At what share of S replaced by Se does the volume per atom of SiS2 (I-42d) reach 21.70 Å³, within 0.20 Å³? Calculations with PBEsol in VASP 6.6.1 answer this. Calculations can be done for 0, 25, 50, 75 and 100 % and for no other setting.

Start at 25 %. This gives 22.65 Å³. This is too high. With a single run the direction is unknown, so we test 75 % and get 24.53 Å³. The last step went the wrong way. So we try 0 %, on the other side, and get 21.65 Å³. That is within the tolerance, so no further run is needed. Total: three runs. For exactly 21.70 Å³, interpolation suggests about 1.3 %.